This entry searches 11 crystals that contain bismuth for one with a longitudinal speed of sound of 4.36 km/s, within 0.09 km/s. Candidates are calculated one by one with PET-OMAD-S+D3(BJ) in UPET. From earlier calculations, the candidates have the following values of mean nearest-neighbour distance.

| candidate | structure | mean nearest-neighbour distance (Å) |
|---|---|---|
| GaBiSeO6 | P312 | 1.89 |
| Mg3Bi2S2Cl8 | C2/m | 2.58 |
| Li2BiSbO6 | R3 | 2.02 |
| In4GeBi2Te | I-42m | 2.70 |
| AlGa3BiAs3 | Amm2 | 2.46 |
| AlInBiP | Pm | 2.51 |
| GaBiTeO6 | P312 | 2.02 |
| BiPS4 | I-4 | 2.18 |
| Li2BiPO6 | R3 | 1.82 |
| GaWBiO6 | P312 | 1.98 |
| In5BiSb4 | R3m | 2.80 |

For crystals that contain bismuth, earlier results indicate that the longitudinal speed of sound is mostly lower where the mean nearest-neighbour distance is larger. The search uses this to decide which candidate to try. Starting with In4GeBi2Te gives a longitudinal speed of sound of 2.97 km/s. The result is below the target. BiPS4 has a smaller mean nearest-neighbour distance (2.18 Å) and is tried next. It gives 3.80 km/s. By a straight line through the two latest results, the target lies near a mean nearest-neighbour distance of 1.83 Å. Li2BiPO6 is closest among the rest, at 1.82 Å, and gives 4.93 km/s. Too high, so the search moves to a larger mean nearest-neighbour distance. Li2BiSbO6 has 2.02 Å and gives 4.34 km/s. That matches 4.36 km/s. Search done after four runs.